The question considered here is the pressure at which H2C7S6 (P-1) attains a density of 2.53 g/cm³, with a tolerance of 0.03 g/cm³. Calculations with r2SCAN+D3(BJ)-ATM, carried out in the unnamed plane-wave code, are used to answer it. Calculations are available only at 0, 2, 4 and 6 GPa.

Starting at 0 GPa, the calculation gives 2.01 g/cm³. Pressure raises the density, as is known. As the value so far is too low, the search continues with 4 GPa, which produces 2.39 g/cm³. The last two results, joined by a straight line, point to about 5.5 GPa. The nearest available setting is used, at 6 GPa, and gives 2.51 g/cm³. The result meets the target of 2.53 g/cm³ within the tolerance, so the search stops after three runs.